**Finding the share of Hg replaced by Cd at which Zn5Hg3S8 (Pm) reaches a target lattice parameter c**

This section asks which share of Hg replaced by Cd gives Zn5Hg3S8 (Pm) a lattice parameter c of 12.8867 Å, within 0.0020 Å, and answers it with Stillinger-Weber calculations in LAMMPS. Calculations can be done at 0, 33.3, 66.7 and 100 % and at no other setting.

Starting at 100 %, the result is 12.8517 Å. A value that is too low at the outermost setting leaves a single direction open. The search therefore continues with 33.3 % and obtains 12.8721 Å. The last step went the right way but not far enough, so the next run is at 0 %, further on. It gives 12.8853 Å. This agrees with 12.8867 Å to within the tolerance, and the search is complete.

The runs discussed so far appear in the table below, in chronological order.

| share replaced (%) | c (Å) |
|---|---|
| 100 | 12.8517 |
| 33.3 | 12.8721 |
| 0 | 12.8853 |